Which of 13 crystals that contain manganese has a maximum atomic spin moment of 4.51 μB, within 0.10 μB? We calculate the maximum atomic spin moment one candidate at a time with PBE in VASP 6.6.1. We start from the density of states near the Fermi level of the candidates, as found in earlier calculations.

<table>
<tr><th>candidate</th><th>DOS within 0.2 eV of the Fermi level (states/eV per atom)</th></tr>
<tr><td>Mn3Sn (P6_3/mmc)</td><td>0.9</td></tr>
<tr><td>MnFe5 (P-3m1)</td><td>1.5</td></tr>
<tr><td>MnFe4Co3 (Cmm2)</td><td>1.0</td></tr>
<tr><td>TaMnN2 (P-6m2)</td><td>0.5</td></tr>
<tr><td>MnFeNi2 (C2/m)</td><td>1.5</td></tr>
<tr><td>LuMnCoSi2 (I-4m2)</td><td>1.0</td></tr>
<tr><td>Y2MnFeO6 (P4/mmm)</td><td>0.3</td></tr>
<tr><td>MnCdO2 (P4/mmm)</td><td>0.1</td></tr>
<tr><td>NbMn (Cmmm)</td><td>1.2</td></tr>
<tr><td>Mn2Ni3Pd3 (P-4m2)</td><td>0.9</td></tr>
<tr><td>MnFe2NiB2 (Fmm2)</td><td>0.6</td></tr>
<tr><td>Mn2PdIr (P4/mmm)</td><td>0.7</td></tr>
<tr><td>Mn3CoSi4 (R3)</td><td>0.6</td></tr>
</table>

Earlier results for crystals that contain manganese show that those with a higher density of states near the Fermi level mostly have a smaller maximum atomic spin moment, which guides our choice among them.

Our first calculation, for Mn2PdIr, yields 3.75 μB. The value is too low, and TaMnN2, having a lower density of states near the Fermi level of 0.5 states/eV per atom, is therefore examined. It gives 2.45 μB. For TaMnN2, the value went the wrong way despite its density of states near the Fermi level, which shows that other factors matter too. The search goes on. Since the value falls short, we try MnCdO2, whose density of states near the Fermi level is lower at 0.1 states/eV per atom. It gives 4.49 μB. With this result the crystal meets the target of 4.51 μB, and we stop after three runs.